Using FLEUR MaX-R8.1 with WC, the workflow calculates the minimum direct gap of 11 crystals that contain chlorine one by one until it finds a value of 1.4 eV, within 0.1 eV. The structures used here were relaxed beforehand with PBE, a separate method from the one used for the properties. Already known for every candidate, the mean atomic mass is given in the following table.

```
candidate	structure	mean atomic mass (u)
Na6CdCl8	Fm-3m	36
Rb5ICl4	P4/mmm	70
CsK3Cl4	Pm-3m	49
SrPbCl4	R-3m	73
K6CdCl8	Fm-3m	42
AgCl	zinc blende	72
Li6CdCl8	Fm-3m	29
Ag4I3Cl	Pm-3m	106
Na4I3Cl	Pm-3m	64
Pb2SbCl	P3m1	143
Na2HCl	P4/mbm	21
```

The choice is guided by earlier results for crystals that contain chlorine, where the minimum direct gap is mostly smaller when the mean atomic mass is higher. The first calculation, for Na6CdCl8, yields 4.0 eV. This is too high, so the next candidate should have a higher mean atomic mass. The choice is Ag4I3Cl, whose mean atomic mass is 106 u, and it gives 2.0 eV. With the last result too high, Pb2SbCl is chosen next for its higher mean atomic mass of 143 u. Its calculation gives 0.7 eV. The search finishes without success after three runs. The computed values, read together with the selection rule, narrow the expected mean atomic mass to the range from 106 u to 143 u, and no candidate that has not yet been run lies within it. The closest of the completed calculations was for Ag4I3Cl, which gave 2.0 eV.